Among 8 crystals of space group Pmm2, which one has a minimum direct gap of 0.52 eV, within 0.10 eV? We calculate the minimum direct gap one candidate at a time with rSCAN in GPAW. Before any of this, the structures had been relaxed with a different method, PBE.

Here is the mean atomic mass for each candidate, known before we start:

```
candidate	mean atomic mass (u)
LiTi2BiO6	41
ZnHgTeSe	118
GaInAsP	73
HgPbTeSe	154
Ca2ZrTiO6	32
AlGaSbAs	73
AlGaSbP	62
Ba2ZrTiO6	51
```

For crystals of space group Pmm2, earlier results show that the mean atomic mass and the minimum direct gap mostly move in opposite directions, with a higher mean atomic mass going along with a smaller minimum direct gap, and that guides the search.

First up is Ba2ZrTiO6, which gives 3.16 eV. We're above the target, so we pick ZnHgTeSe, whose mean atomic mass of 118 u is higher. That gives 0.15 eV. We're below the target, so we pick GaInAsP, whose mean atomic mass of 73 u is lower. That gives 0.48 eV. With that result, close to 0.52 eV, this crystal is the one the search was looking for.